Of 11 films with (10-11) faces, one was sought with a surface energy of 0.285 J/m², within 0.040 J/m². The surface energy was calculated candidate by candidate, using PBE in Quantum ESPRESSO.

The table below records the mean nearest-neighbour distance of the candidates, taken from earlier calculations.

| candidate | crystal structure | film | mean nearest-neighbour distance (Å) |
|---|---|---|---|
| GeBi2Te2S2(10-11) | R-3m | 10.6 Å | 2.713 |
| GeSb2Te4(10-11) | R-3m | 11.2 Å | 2.883 |
| CaAl2Ge2(10-11) | P-3m1 | 13.0 Å | 2.626 |
| Bi(10-11) | R-3m | 15.1 Å | 3.123 |
| LaI3(10-11) | P6_3/m | 8.0 Å | 3.133 |
| In2O3(10-11) | R-3c | 4.6 Å | 2.091 |
| Cu3Pd2(10-11) | R-3m | 9.3 Å | 2.529 |
| SrAl2Si2(10-11) | P-3m1 | 6.5 Å | 2.585 |
| AgAu(10-11) | R-3m | 10.1 Å | 2.875 |
| Sb(10-11) | R-3m | 14.4 Å | 2.960 |
| In2S3(10-11) | R-3c | 8.2 Å | 2.571 |

For films with (10-11) faces, earlier results showed mean nearest-neighbour distance and surface energy moving in opposite directions: where the mean nearest-neighbour distance was larger, the surface energy was mostly lower. The candidates were chosen accordingly.

Run 1 was on LaI3(10-11). The surface energy came to 0.213 J/m².

The last result was below the target. Next was Bi(10-11), chosen for its smaller mean nearest-neighbour distance of 3.123 Å, and it gave 0.299 J/m².

Its result lay within the tolerance, so this was the crystal looked for. The search ended after two runs.